# Finding the pressure that gives YCoIr4 (Cmmm) a desired lattice parameter a

For YCoIr4 (Cmmm), the pressure is sought at which its lattice parameter a comes to 5.256 Å, within 0.004 Å, by means of PBEsol calculations performed with CP2K. Calculations are available only at 0, 2.5, 5 and 10 GPa, so the answer can be given only in terms of these settings.

At 5 GPa, the initial run produces 5.248 Å. The value obtained so far is too low, and since pressure usually shortens the lattice parameters, the next run was placed at 2.5 GPa, which gave 5.266 Å. The search ends without a setting that meets the tolerance. The target of 5.256 Å lies between the results at the neighbouring settings 2.5 GPa and 5 GPa, yet neither comes close enough, the nearer being 5 GPa with 5.248 Å. A straight line between the two results would reach the target at about 3.9 GPa.